# Searching films with (11-20) faces that contain phosphorus for a given electron affinity

Question: which of 8 films with (11-20) faces that contain phosphorus has an electron affinity of 4.138 eV, within 0.010 eV? We calculate the electron affinity with LDA in CP2K, one candidate at a time. Structure relaxation was done separately, with r2SCAN. Known band gaps of the candidates, from earlier calculations:

| candidate | crystal structure | film | band gap (eV) |
|---|---|---|---|
| AlGa2In2P5(11-20) | R3m | 7.9 Å | 1.28 |
| Al2InBP4(11-20) | P3m1 | 7.5 Å | 1.31 |
| InBP2(11-20) | P3m1 | 7.2 Å | 0.62 |
| AlGaAsP(11-20) | P3m1 | 5.9 Å | 1.00 |
| GaAlP2(11-20) | P3m1 | 7.7 Å | 1.84 |
| In3P2N(11-20) | P3m1 | 3.9 Å | 1.55 |
| Mg2PCl(11-20) | P-6m2 | 13.4 Å | 1.03 |
| Ga5Sb2As2P(11-20) | R3m | 8.2 Å | 0.86 |

The choice is guided by earlier results for films with (11-20) faces that contain phosphorus, in which a larger band gap mostly meant a smaller electron affinity.

We start with In3P2N(11-20), which gives 4.087 eV. Since that is too low, we pick a crystal with a smaller band gap, namely Al2InBP4(11-20) at 1.31 eV. It gives 4.132 eV. So this is the crystal we were looking for.